This section asks one question. What biaxial strain in the plane normal to [001] gives ZrS2 (CdI2 type) a shortest interatomic distance of 2.567 Å, within 0.002 Å? Runs with PBE+D3(BJ) in the unnamed plane-wave code settle it. The available settings are -2.5, -2, -1.5, -0.5, 0, +0.5, +1, +1.5, +2, +2.5 and +3 %. No others can be used.

The search begins at −0.5 %, with a result of 2.553 Å. A value that is too low calls for a change of setting. Since stretching a crystal usually moves its atoms apart, the change went toward +1 %. This gave 2.564 Å. A straight line through the last two runs reaches the target at about +1.41 %. The nearest available setting is +1.5 %. It gives 2.568 Å. This is close enough to the target of 2.567 Å. The search stops here.